For GaP (zinc blende), we look for the shear strain between [001] and [110] that brings the band gap to 2.23 eV, allowing a tolerance of 0.02 eV. Each run is a DD-r2SCANH calculation in VASP. Before these calculations, the structures were relaxed with a different method, r2SCAN. Keep in mind that runs are possible at 0, +1.5, +3 and +4.5 % and at no other settings.

We start with 0 % and obtain 2.31 eV. Too high at the first, end-of-range setting. That leaves settings on one side only. The next, +3 %, gives 2.13 eV.

Fitting a straight line to the last two points, we expect the target at roughly +1.3 %. The closest available choice, +1.5 %, yields 2.23 eV. That lies close enough to the target of 2.23 eV, and the search is complete after three runs.

The following table gathers every run discussed so far, listed in the order in which they were performed.

| strain (%) | band gap (eV) |
|---|---|
| 0 | 2.31 |
| 3 | 2.13 |
| 1.5 | 2.23 |